Which biaxial strain in the (001) plane gives ZrSi2GeO8 (C2/m) a minimum direct gap of 2.94 eV, to within 0.01 eV? Calculations with PBEsol in Quantum ESPRESSO are used to find out. Consider only 0, +0.8, +1.6 and +2.4 %, since runs at any other setting are not possible here.

At +2.4 %, the calculation yields 2.86 eV. At the outermost setting the value is too low. The remaining candidates all lie on one side, and the next is +1.6 %. This run gives 2.90 eV. A straight line through the last two runs reaches the target at about +0.80 %. The nearest available setting is +0.8 %, which gives 2.94 eV. This lies within the tolerance, and the search ends.